Among 17 crystals of space group R-3m, we want one whose elastic constant C11 comes to 169.8 GPa, within 10.0 GPa. Calculations run one candidate at a time with SevenNet-l3i5 in SevenNet. The table below lists the mean nearest-neighbour distance for each candidate, taken from earlier calculations.

| candidate | mean nearest-neighbour distance (Å) |
|---|---|
| Ta2Al3Co | 2.579 |
| Lu4Zn2CuIr | 2.939 |
| LaAgO2 | 2.163 |
| Ca4ZnO5 | 2.355 |
| Hf2Ga2InN5 | 2.232 |
| In2Cu3Rh3 | 2.674 |
| AlInTe2 | 2.986 |
| BaNiSe2 | 2.803 |
| Y2Sc3N5 | 2.323 |
| Eu2TeSe | 3.153 |
| Co3Cu3Sn2 | 2.547 |
| NaAlO2 | 2.059 |
| Sc3AlCd2O8 | 2.055 |
| Zr4TiO10 | 2.169 |
| CaPbF4 | 2.423 |
| Hf3Ge3N8 | 1.993 |
| Pd3Bi2O2 | 2.333 |

Past results for crystals of space group R-3m point the way: a larger mean nearest-neighbour distance has mostly come with a lower elastic constant C11, and the choice follows from that. First up is CaPbF4, with an elastic constant C11 of 98.6 GPa. That is too low, so a crystal with a smaller mean nearest-neighbour distance is next: Zr4TiO10, whose mean nearest-neighbour distance is 2.169 Å. It gives 341.4 GPa. A linear estimate based on the last two results gives a mean nearest-neighbour distance of roughly 2.349 Å. Among those left, Ca4ZnO5 is closest at 2.355 Å. Its result is 173.6 GPa. With that, the crystal we were after is found, after three runs.